# Finding the pressure at which LiNiSO (R3m) reaches a target density

We want a density of 4.94 g/cm³ for LiNiSO (R3m), within 0.03 g/cm³. The setting to change is the pressure. All runs are PBEsol calculations in VASP. We can only run the calculation at 0, 4, 8 and 16 GPa. No other settings are available.

We begin with 0 GPa and obtain 4.28 g/cm³.

So far the result is too low. Because pressure raises the density, the next setting is 4 GPa. It gives 4.49 g/cm³.

Fit a straight line to the last two points. It predicts the target at about 12.6 GPa. So we try 16 GPa, which gives 4.93 g/cm³.

That is within the tolerance, so the search stops here.